We searched for the pressure that brought the mean nearest-neighbour distance of WSi2 (I4/mmm) to 2.594 Å, within 0.001 Å, using PBE calculations performed with Quantum ESPRESSO. The grid of settings comprised 0, 2, 4, 6 and 8 GPa only.

The first run, at 8 GPa, gave 2.592 Å.

Because pressure usually brings the atoms closer together, and the result up to that point was too low, 6 GPa was chosen next. It gave 2.597 Å. The search ended without a suitable setting. The results for the neighbouring settings 6 GPa and 8 GPa bracketed the target of 2.594 Å, yet both lay outside the tolerance. Of the two, 8 GPa came closest, giving 2.592 Å, and a straight line between them reached the target at roughly 7.2 GPa.